The task is to find, among 13 crystals of space group P4/mmm that contain ruthenium, one whose Debye temperature equals 350 K within 5 K. Each candidate is calculated in turn with GPAW 26.7.0 at the PBEsol level.

For each candidate, the mean atomic mass is available in advance, as shown below.

```
candidate   mean atomic mass (u)
TaNbRu2                    119.0
TiRu2W                     108.5
ZnRu2Si                     73.9
TiRu2Mo                     86.5
Ti2CuRu                     65.1
Nb2RuMo                     95.7
Al2PtRu                     87.5
Ta2RuW                     161.7
TiTaRu2                    107.7
TaVRu2                     108.5
NiRu2Si2Ge                  64.9
Ti2RuMo                     73.2
Al2NiRu                     53.4
```

In earlier results for crystals of space group P4/mmm that contain ruthenium, the mean atomic mass and the Debye temperature mostly change in opposite directions: a higher mean atomic mass is accompanied by a lower Debye temperature. The choice of candidates follows this trend.

The first crystal calculated is Ti2RuMo, with a Debye temperature of 431 K. Since the result is too high, a higher mean atomic mass is required. The candidate TiRu2W (108.5 u) gives 412 K. Too high a value calls for a higher mean atomic mass, and TaNbRu2, with 119.0 u, is calculated next, yielding 351 K. This is the crystal that was sought, and the search ends after three runs.